### Selecting among films with (10-10) faces that contain oxygen by ionisation energy

Among 16 films with (10-10) faces that contain oxygen, we seek one with an ionisation energy of 7.1 eV, allowing a deviation of 0.1 eV. Each candidate is calculated separately with PBEsol, using Quantum ESPRESSO.

Earlier calculations supply the mean nearest-neighbour distance of the candidates, and the table below gathers these values.

<table>
<tr><th>candidate</th><th>crystal structure</th><th>film</th><th>mean nearest-neighbour distance (Å)</th></tr>
<tr><td>Mg2ZnO3(10-10)</td><td>P-3m1</td><td>7.8 Å</td><td>1.96</td></tr>
<tr><td>MgO(10-10)</td><td>wurtzite</td><td>14.3 Å</td><td>1.94</td></tr>
<tr><td>RhAgO2(10-10)</td><td>P6_3/mmc</td><td>10.6 Å</td><td>2.03</td></tr>
<tr><td>Al2GaInO6(10-10)</td><td>P-3m1</td><td>8.2 Å</td><td>1.88</td></tr>
<tr><td>ZnO(10-10)</td><td>wurtzite</td><td>8.4 Å</td><td>1.90</td></tr>
<tr><td>GaInCu2O4(10-10)</td><td>P-3m1</td><td>13.6 Å</td><td>1.89</td></tr>
<tr><td>LiIO3(10-10)</td><td>P6_3</td><td>9.4 Å</td><td>1.86</td></tr>
<tr><td>BaZnO2(10-10)</td><td>P3_121</td><td>17.0 Å</td><td>2.08</td></tr>
<tr><td>CaMgO2(10-10)</td><td>R-3m</td><td>3.7 Å</td><td>2.07</td></tr>
<tr><td>BeO(10-10)</td><td>wurtzite</td><td>14.0 Å</td><td>1.61</td></tr>
<tr><td>ScAuO2(10-10)</td><td>P6_3/mmc</td><td>5.6 Å</td><td>2.01</td></tr>
<tr><td>MgZnO2(10-10)</td><td>R-3m</td><td>4.3 Å</td><td>1.89</td></tr>
<tr><td>ScGaO3(10-10)</td><td>P6_3/mmc</td><td>5.7 Å</td><td>1.94</td></tr>
<tr><td>CuScO2(10-10)</td><td>R-3m</td><td>5.5 Å</td><td>1.82</td></tr>
<tr><td>SiO2(10-10)</td><td>P3_121</td><td>5.7 Å</td><td>1.59</td></tr>
<tr><td>GaInO3(10-10)</td><td>P6_3/mmc</td><td>11.5 Å</td><td>1.97</td></tr>
</table>

For films with (10-10) faces that contain oxygen, earlier results show that the mean nearest-neighbour distance and the ionisation energy mostly move in opposite directions, with a larger mean nearest-neighbour distance usually meaning a lower ionisation energy. This pattern guided which candidates were tried.

The search starts with ScAuO2(10-10), whose ionisation energy comes out at 5.4 eV.

To bring the value up, the search turns to CuScO2(10-10), which has a smaller mean nearest-neighbour distance of 1.82 Å. Its result is 5.3 eV.

With CuScO2(10-10), the result moved the wrong way despite the rule of thumb, so other factors besides the mean nearest-neighbour distance play a part. The search is continued. Being below the target, this calls for a smaller mean nearest-neighbour distance. The next candidate is therefore BeO(10-10), whose mean nearest-neighbour distance of 1.61 Å leads to 7.1 eV.

This crystal is the one that was looked for, and the search stopped here.